## Finding a crystal with a set defect formation energy among potassium vacancies

I search 9 potassium vacancies for a defect formation energy of 2.33 eV ± 0.10 eV, calculating one candidate after another with PBE in the unnamed plane-wave code. Earlier calculations give the outward shift of the neighbours of each candidate:

```
candidate	crystal structure	defect	mean outward shift of neighbours (Å)
K2GeAs2	Ibam	K vacancy, cell of 29 atoms	0.024
K5Te3	I4/m	K vacancy (15-fold site), cell of 31 atoms	-0.050
K2TaNbO6	P4/mmm	K vacancy, cell of 39 atoms	0.019
KCrO2	C2/m	K vacancy, cell of 31 atoms	0.038
CsKPdBr4	Pmmm	K vacancy, cell of 27 atoms	0.096
K4ZnAs2	R-3m	K vacancy (9-fold site), cell of 27 atoms	-0.069
KBrO3	R3m	K vacancy, cell of 44 atoms	0.197
K2BaSi4	Ima2	K vacancy (10-fold site), cell of 27 atoms	-0.063
K2RuMoO6	P4/mmm	K vacancy, cell of 29 atoms	-0.001
```

Within potassium vacancies, earlier results link a larger outward shift of the neighbours to a higher defect formation energy in most cases. I let this steer the search.

Starting with the K vacancy in K2RuMoO6, I obtain 2.79 eV.

Too high. I pick the K vacancy in K5Te3, with a smaller outward shift of the neighbours of -0.050 Å, and get 2.34 eV.

That puts it within the tolerance of the target, so this is the crystal sought, found after two runs.